The search concerns which of 12 crystals that contain barium has an elastic constant C44 of 20.11 GPa to within 3.00 GPa. Candidates are evaluated one by one using PBE in VASP.

For each candidate, the mean nearest-neighbour distance obtained in earlier calculations is summarised in the table below.

| candidate | structure | mean nearest-neighbour distance (Å) |
|---|---|---|
| Ba2TiO4 | I4/mmm | 2.2340 |
| Ba2TiPbO6 | Fm-3m | 2.2034 |
| Ba4Se3S | Pm-3m | 3.3016 |
| BaSr2Ti3O9 | P-3m1 | 2.1447 |
| BaAg2Se2 | I4/mmm | 2.9246 |
| BaMg2P2 | P-3m1 | 2.7677 |
| BaMg2As2 | P-3m1 | 2.8516 |
| BaMg2Bi2 | P-3m1 | 3.1053 |
| Ba2SnO4 | I4/mmm | 2.2634 |
| Ba2ZrTiO6 | P4mm | 2.1963 |
| BaZnAsF | P4/nmm | 2.6320 |
| BaMgS2 | R-3m | 2.8429 |

The choice of candidates is guided by earlier results for crystals that contain barium, in which those with a larger mean nearest-neighbour distance mostly show a lower elastic constant C44.

1. The first candidate, BaMg2P2, yields an elastic constant C44 of 42.43 GPa.
2. As the result is too high, BaMg2Bi2 is calculated next, its mean nearest-neighbour distance of 3.1053 Å being larger. It yields 22.52 GPa.

The target of 20.11 GPa is thus met by this crystal, and no further candidates were examined.